## Search over share of N replaced by C for a chosen lattice parameter a of ScAlGa2N4 (P-42m)

This search sought the share of N replaced by C giving ScAlGa2N4 (P-42m) a lattice parameter a of 4.594 Å, within 0.002 Å. All runs used PBEsol with VASP. Runs were possible only at 0, 6.25, 12.5 and 25 %.

Run 1 was made at 0 % and gave 4.579 Å. Run 1, at the end of the range, fell short of the target. The search therefore continued on the one remaining side with 6.25 %, which gave 4.590 Å. The result moved toward the target but fell short. A run further on, at 12.5 %, gave 4.601 Å. Between 6.25 % and 12.5 %, adjacent among the available settings, the result passed through 4.594 Å. Neither run was within the tolerance, however. The best was 6.25 % (4.590 Å). Linear interpolation placed the target at roughly 8.5 %.